For Al2InN3 (P3m1), find the biaxial strain in the (0001) plane that gives a band gap of 1.890 eV, to within 0.020 eV. You compute each setting with GLLB-SC in GPAW. All calculations use geometries relaxed beforehand with PBEsol. You can run the calculation only at -4.5, -3, -1.5 and 0 %.

Run one uses 0 % and returns 2.350 eV. The first value is too high, and the setting behind it already lies at the edge of the range. The remaining candidates all lie on one side, and −1.5 % comes next. It yields 2.235 eV. Still short of the target, you push on to −3 %. The result is 2.083 eV. A straight line through the two latest points meets the target at roughly −4.9 %. At −4.5 %, the nearest setting, the result is 1.882 eV. With this result the search is complete.